## Screening crystals of space group P3m1 for a target band gap

This section searches 10 crystals of space group P3m1 for one with a band gap of 4.04 eV, within 0.20 eV, calculating one candidate at a time with AM05 in Quantum ESPRESSO 7.5. Structural relaxation preceded the calculations and was done with PBE. For each candidate, the table gives the known mean atomic mass.

| candidate | mean atomic mass (u) |
|---|---|
| Si5Ge | 36 |
| LaYO3 | 55 |
| AlIn2AsP2 | 66 |
| Al3BN4 | 18 |
| Ni3Se2S | 61 |
| Cu3Pt2Ir | 129 |
| Al2GaP3 | 36 |
| Al2GaN3 | 28 |
| Al2GaAs3 | 58 |
| Ti2NbCN2 | 38 |

Since earlier results for crystals of space group P3m1 show a smaller band gap mostly where the mean atomic mass is higher, the candidates are chosen with this in mind.

First comes Si5Ge, whose band gap comes out as 0.50 eV. The next candidate, Al3BN4, has a lower mean atomic mass (18 u), as the last result was too low. It gives 4.14 eV. That is close enough to 4.04 eV, so the search stops after two runs.